## Tuning YB2 (P6/mmm) to a wanted basal-plane phonon-limited resistivity at 300 K by varying the pressure

To find the pressure that brings the basal-plane phonon-limited resistivity at 300 K of YB2 (P6/mmm) to 10.7 μΩ cm (within 0.1 μΩ cm), I ran a series of PBEsol calculations with the unnamed plane-wave code. The choice is limited to 0, 3, 6 and 12 GPa, so any answer has to be one of those.

The first run, at 0 GPa, gives 12.2 μΩ cm.

Too high on the first try, and that try was already at one end of the range. So the remaining candidates all lie on one side, and the next run uses 6 GPa, giving 11.2 μΩ cm.

We moved toward the target but didn't reach it, so I continued to 12 GPa, which gives 10.7 μΩ cm.

That is within the tolerance, so the search stops here.